This search varies the biaxial strain in the (0001) plane for Si6GeSn5 (P3m1). The target volume per atom is 25.37 Å³, within 0.06 Å³. Each run is a calculation with PET-OMat-S+D3(BJ) in UPET 0.3.1. Calculations can be done at -3, -2, -1 and 0 % and at no other setting.

The search starts at 0 %. The result is 26.22 Å³. The value so far is too high. Since stretching a crystal usually gives it more volume, the next setting is -1 %. It gives 25.77 Å³. The last two runs define a straight line. It meets the target near -1.9 %. The closest setting is -2 %, which gives 25.34 Å³. The target 25.37 Å³ is met within the tolerance. The search ends here.